The volume per atom of ZnSnO3 (R32) depends on the pressure, and PBE+D3(BJ) runs in CP2K 2026.2 are used to find where it reaches 10.896 Å³, within 0.050 Å³. The set of permitted settings is limited to 0, 5, 10 and 15 GPa.

The search starts at 0 GPa, where the result is 11.847 Å³.

The current value is too high. Since pressure lowers the volume per atom, the next run uses 5 GPa, which gives 11.484 Å³.

The linear estimate from the last two runs is about 13.1 GPa. The run at 15 GPa, the closest available setting, gives 10.900 Å³.

With this result inside the tolerance, the workflow finishes after three runs.